The aim is to find the pressure at which SnPbO3 (cubic perovskite) has a density of 9.01 g/cm³, within 0.03 g/cm³. Each run is a PET-OMat-S calculation in UPET 0.3.1. The available settings are 0, 3, 6 and 9 GPa, and runs at any other setting are not possible.

Run 1, at 0 GPa: 8.83 g/cm³. The current value is too low. Since pressure raises the density, the next run uses 6 GPa, which gives 9.17 g/cm³.

From the last two runs, a linear estimate gives roughly 3.2 GPa. The closest setting that can be used is 3 GPa. It yields 9.01 g/cm³. This matches the target within tolerance. Three runs in total.